Goal: find the pressure at which Sb2Te2S (Cm) has a band gap of 0.236 eV, within 0.020 eV. We use r2SCAN calculations in VASP 6.6.1. Structure relaxation was done with r2SCAN+D3(BJ) prior to the calculations listed here. The data set covers 0, 1.5, 3 and 4.5 GPa and no other settings.

Run 1 is at 0 GPa. The result is 0.591 eV. The first result, from an end setting, was too high. Settings on one side are all that is left. We try 1.5 GPa next. The result is 0.458 eV. A linear estimate from the last two runs gives about 4.0 GPa. We run at the nearest setting, 4.5 GPa, and get 0.238 eV. The result is within the tolerance, so no further run is needed.